The question is this. At which biaxial strain in the (100) plane does the effective electron mass of Ti2N2O (Cmc2_1) reach 0.94 mₑ, within 0.01 mₑ? We answer it with calculations using rSCAN in VASP 6.6.1. Not every setting can be computed. The runs are limited to -3, -2, -1 and 0 %.

We start at 0 %. The result is 0.91 mₑ.

The opening run, at one extreme of the settings, fell short of the target. Because of this, only settings on one side are left. We try −2 % next and obtain 0.98 mₑ.

From the last two points, a straight line predicts the target at roughly −0.9 %. At −1 %, the nearest available setting, we get 0.94 mₑ.

That is close enough to 0.94 mₑ, and we can stop here.